**Which of the crystals that contain sulfur has the wanted density**

Which of 11 crystals that contain sulfur has a density of 4.4 g/cm³, within 0.1 g/cm³? Candidates are calculated one by one with optB86b-vdW in VASP.

Each candidate comes with a known mean atomic mass, as follows:

| candidate | mean atomic mass (u) |
|---|---|
| SnS2 (CdI2 type) | 60.94 |
| HgGeS (P3m1) | 101.76 |
| Hf3Se2S4 (P3m1) | 91.29 |
| Cd2SO (P3m1) | 68.22 |
| MoS2 (P6_3/mmc) | 53.36 |
| WS2 (P6_3/mmc) | 82.65 |
| Al4TeSeS2 (P3m1) | 47.33 |
| ZrTiSn2S8 (C2/m) | 52.75 |
| TiSn3S8 (R-3m) | 55.04 |
| InTl3S4 (I422) | 107.03 |
| Bi4Te3S3 (R3m) | 131.49 |

The choice rests on earlier results for crystals that contain sulfur. There, the density is mostly higher where the mean atomic mass is higher.

To begin, Cd2SO was calculated. It gives 5.5 g/cm³. To bring the value down, the next candidate has a lower mean atomic mass: Al4TeSeS2 (47.33 u). It returns 3.2 g/cm³. Joining the last two results by a straight line points to a mean atomic mass of roughly 58.23 u. SnS2 lies nearest with 60.94 u and yields 4.4 g/cm³. Done in three runs: this crystal is the one that was looked for.